At which pressure does the melting point of TiCu (P4/nmm) come to 1284 K, within 9 K? Runs with PBEsol in VASP were made to find out. Melting was simulated with a machine-learned potential, and the result corrected to PBEsol. Runs were possible only at the following settings: 0, 5, 10 and 15 GPa.

At 0 GPa, the first run gave 1224 K.

With the first run already at the end of the available settings and its result too low, only one side was left to search. The run at 5 GPa followed and gave 1282 K.

The result fell within the tolerance, and no further runs were needed.